For MgZnAl3GaO8 (R3m), the biaxial strain in the (0001) plane is varied until the density reaches 4.442 g/cm³ within 0.010 g/cm³. All runs use PBEsol in VASP. Only the settings -1.6, -0.8, 0, +0.8 and +1.6 % are supported for runs.

At 0 %, the first run yields 4.490 g/cm³. +1.6 % is chosen next because the value is too high and stretching a crystal usually lowers its density. The calculation returns 4.389 g/cm³. A straight line through the last two runs reaches the target at about +0.76 %. The nearest available setting is +0.8 %, which gives 4.439 g/cm³. This is within the tolerance of the target, and the search ends after three runs.